The question here is at which share of Ni replaced by Cu the lattice parameter c of In2NiAgAu (P3m1) reaches 5.479 Å, to within 0.004 Å. We answer it with PBEsol calculations in VASP. The available settings are 0, 33.3, 66.7 and 100 %. Any answer therefore has to be one of these values.

We begin at 0 % and obtain 5.467 Å. We started at the edge of the range of settings. That result was too low, which left only the settings on one side as candidates. Of these, 33.3 % came next, with a result of 5.480 Å. The value is within the tolerance, which completes the search after two runs. To reach 5.479 Å exactly, one would need about 30.7 %, as interpolation between the runs shows.